To find the crystal among 14 crystals that contain phosphorus whose minimum direct gap is 1.48 eV, within 0.09 eV, the candidates were calculated one by one with GPAW at the HSE06@PBE level. For the structures, I used geometries that had been relaxed earlier with r2SCAN.

Since the mean atomic mass is already available for every candidate, it is given in the following table.

```
candidate      structure  mean atomic mass (u)
InPS4                I-4                    46
CaLiP              P-62m                    26
Ga2AsP               R3m                    61
Al2In3As3P2           Cm                    69
Al2GaInP4             Cm                    45
Al3SbAsP            P3m1                    51
InP          zinc blende                    73
AlInP2              P3m1                    51
AlInP2             I-42d                    51
BP              wurtzite                    21
LiPTeO6             Imma                    29
CdP2              I4_122                    58
K4BeAsP              R3m                    39
Ga3InAs2P2            Cm                    67
```

The choice of candidates was guided by earlier results for crystals that contain phosphorus, which show that those with a higher mean atomic mass mostly have a smaller minimum direct gap. I started with CaLiP, and its minimum direct gap comes out as 2.35 eV. Because the last result is too high, K4BeAsP was taken next, as its mean atomic mass of 39 u is higher, and the calculation gives 1.68 eV. A straight line through the last two results puts the target at a mean atomic mass of about 43 u. Of the remaining candidates, Al2GaInP4 comes closest with 45 u, and it gives 2.52 eV. Against the rule of thumb, Al2GaInP4 moved the result further from the target, which shows that the mean atomic mass alone does not decide the outcome, and the search goes on. Because the last result is too high, Ga3InAs2P2 was taken next, as its mean atomic mass of 67 u is higher, and the calculation gives 1.46 eV. As this falls within the allowed deviation from 1.48 eV, this crystal is the one that was sought, and the search stopped here.